**A search among crystals of space group I-4 that contain oxygen for a prescribed minimum direct gap**

This study searches 10 crystals of space group I-4 that contain oxygen for a minimum direct gap of 2.34 eV within 0.10 eV. Each candidate is evaluated in turn with HSE06 as implemented in VASP. The table below gives the mean nearest-neighbour distance of each candidate, taken from previous calculations.

| candidate | mean nearest-neighbour distance (Å) |
|---|---|
| TiGeO4 | 1.741 |
| TiSiO4 | 1.646 |
| GeCO4 | 1.445 |
| ZnAgAsO4 | 1.833 |
| SiGeO4 | 1.636 |
| ZnAgPO4 | 1.720 |
| ZnAgSbO4 | 1.967 |
| GeSnO4 | 1.772 |
| SnSiO4 | 1.672 |
| SiPbO4 | 1.695 |

Earlier results for crystals of space group I-4 that contain oxygen indicate that those with a larger mean nearest-neighbour distance mostly have a smaller minimum direct gap, and this trend guides the choice of candidates. The search starts with SiGeO4, yielding 6.85 eV. As this exceeds the target, a crystal with a larger mean nearest-neighbour distance is chosen next: ZnAgSbO4, with 1.967 Å, which gives 2.37 eV. The result agrees with 2.34 eV within the tolerance, so this crystal is the one sought.